At what biaxial strain in the (0001) plane does the mean nearest-neighbour distance of AlBiO3 (R3m) come to 1.935 Å, within 0.001 Å? Calculations with PBEsol in Quantum ESPRESSO 7.5 answer this. The available settings are limited to -2.4, -1.2, 0, +1.2 and +2.4 %.

At 0 %, the first calculation yields 1.948 Å.

Our current value is too high, and stretching a crystal usually moves its atoms apart. The search therefore moves to -1.2 %, which gives 1.941 Å.

A linear estimate from the last two runs points to about -2.2 %. The nearest setting we can use is -2.4 %, and it gives 1.935 Å.

That is within the tolerance, so the search ends here.

The following table gathers every run described so far, listed in the order they were made.

| strain (%) | mean nearest-neighbour distance (Å) |
|---|---|
| 0 | 1.948 |
| -1.2 | 1.941 |
| -2.4 | 1.935 |